Screening films with (001) faces by ionisation energy

I have 8 films with (001) faces to choose from and want one with an ionisation energy of 6.50 eV, within 0.10 eV. The ionisation energy is calculated with PBE in SIESTA, candidate by candidate. All structures come from an earlier relaxation with r2SCAN.

The table shows the band gap of the candidates, taken from earlier calculations.

| candidate | crystal structure | film | band gap (eV) |
|---|---|---|---|
| HfTiO4(001) | C2/m | 19.6 Å | 3.2 |
| ZrTiO4(001) | P2_1 | 15.4 Å | 2.6 |
| ZrHfO4(001) | P-42_1m | 19.3 Å | 3.4 |
| NaBrO3(001) | P2_13 | 6.7 Å | 4.5 |
| BiS2(001) | C2/m | 22.0 Å | 1.2 |
| RbBSe3(001) | P2_1/c | 8.9 Å | 1.7 |
| ZrO2(001) | P2_1/c | 10.3 Å | 3.5 |
| MoPbO4(001) | I4_1/a | 12.0 Å | 2.6 |

Earlier results for films with (001) faces show that those with a larger band gap mostly have a higher ionisation energy. I use this to guide my choice.

The first candidate is ZrHfO4(001). Its ionisation energy comes out as 5.22 eV.

The value falls short of the target, so I move to NaBrO3(001), whose band gap of 4.5 eV is larger. The calculation gives 6.46 eV.

With this crystal I have found the one with 6.50 eV, after two runs in all.